The question addressed here is what strain along [110] under uniaxial stress gives InCuSe2 (I-42d) a volume per atom of 25.78 Å³, to within 0.01 Å³. Each step is a calculation with PBE, carried out in CP2K. The available settings are limited to 0, +0.75, +1.5 and +2.25 %.

The search begins at +2.25 %, which yields 25.92 Å³. It is known that stretching a crystal usually gives it more volume. As the value at this point was too high, +1.5 % was chosen next and returned 25.85 Å³.

A straight line through the last two runs reaches the target at about +0.75 %. The nearest available setting is +0.75 %, which gives 25.78 Å³. As this is close enough to the target of 25.78 Å³, no further runs were needed.

Each run mentioned above appears in the table that follows, listed in the order in which it was carried out.

```
strain (%)  volume per atom (Å³)
2.25                       25.92
1.5                        25.85
0.75                       25.78
```